## Working out the thickness of a film with (001) faces needed for a given mean nearest-neighbour distance in Pd (fcc)

We used VASP with PBE to work out which thickness of a film with (001) faces gave Pd (fcc) a mean nearest-neighbour distance of 2.7685 Å, allowing 0.0007 Å either way. Only the settings 5.9, 9.9, 13.8 and 17.7 Å are admissible for the calculations.

We opened with a run at 5.9 Å. It returned 2.7629 Å. That first run, at the outermost setting, gave a value that was too low. Nothing lay past it, so we went the other way to 9.9 Å, and the result was 2.7681 Å. That was within the tolerance, so we stopped there.